Tuning the density of MnCrSi2 (P2_1) by strain along [010] under uniaxial stress

For MnCrSi2 (P2_1), the question was at which strain along [010] under uniaxial stress its density would equal 5.60 g/cm³, to within 0.01 g/cm³. Runs with PBE in Quantum ESPRESSO were made to answer it. The calculations were restricted to the settings 0, +1, +2 and +3 %, and no other values were accessible.

The search began at 0 %, which gave 5.68 g/cm³. Because stretching a crystal usually lowers its density, and the value obtained so far was too high, the appropriate next setting was +2 %. It gave 5.62 g/cm³. A linear estimate from the last two runs put the target at about +2.7 %, so the next run was made at the nearest available setting, +3 %. It gave 5.59 g/cm³. The result lay within the tolerance of the target, so the search for 5.60 g/cm³ was complete after three runs.

The runs were recorded as follows, listed in the order of execution.

| strain (%) | density (g/cm³) |
|---|---|
| 0 | 5.68 |
| 2 | 5.62 |
| 3 | 5.59 |